# Ti (hcp): setting the density of states near the Fermi level by biaxial strain in the (10-10) plane

The question is which biaxial strain in the (10-10) plane brings the density of states near the Fermi level of Ti (hcp) to 1.149 states/eV per atom, within 0.004 states/eV per atom. Calculations with LDA in VASP answer it. The set of possible settings is limited to -2.4, -1.6, -0.8 and 0 %.

At 0 %, the first result is 1.067 states/eV per atom. The first setting lay at the edge of the range. The resulting value was too low. The search could only continue in one direction. It continued with −1.6 %. The value there is 1.097 states/eV per atom.

The direction was right, the step too short. So the search continues to −2.4 %. The result is 1.147 states/eV per atom. This is close enough to 1.149 states/eV per atom. The search is complete.